# Finding a given band gap among crystals that contain magnesium

The question is which of 11 crystals that contain magnesium has a band gap of 5.20 eV, within 0.20 eV. The band gap is calculated with MS2 in GPAW 26.7.0, one candidate at a time. Atomic positions and cells were taken from a prior relaxation with PBEsol. The candidates are listed below together with their known mean atomic mass.

```
candidate,structure,mean atomic mass (u)
Li4Mg4As3P,P-43m,31.73
MgZn2O3,I-4m2,33.84
MgZn2Se3,I-4m2,65.33
CaMgAsI,Pmm2,66.55
MgO,rock salt,20.15
Mg2AsI,R3m,62.61
MgAu,CsCl type,110.64
MgZn8CdO10,P3m1,40.99
MgZn3O4,P-43m,35.56
MgZn3Se4,Pm-3m,67.04
MgZnAl4O8,F-43m,23.26
```

Earlier results for crystals that contain magnesium point to a tendency for the band gap to be smaller when the mean atomic mass is higher, and the search makes use of this.

1. First to be calculated is MgZn8CdO10, which comes out at 0.32 eV.
2. To bring the result up, a crystal with a lower mean atomic mass is needed, and MgZnAl4O8, with a mean atomic mass of 23.26 u, gives 4.73 eV.
3. The last two results, taken on a straight line, point to a mean atomic mass of about 21.37 u, so MgO is chosen, whose mean atomic mass of 20.15 u is closest among those left. It gives 5.19 eV.

The result lies within the allowed deviation from the target, and this crystal ends the search.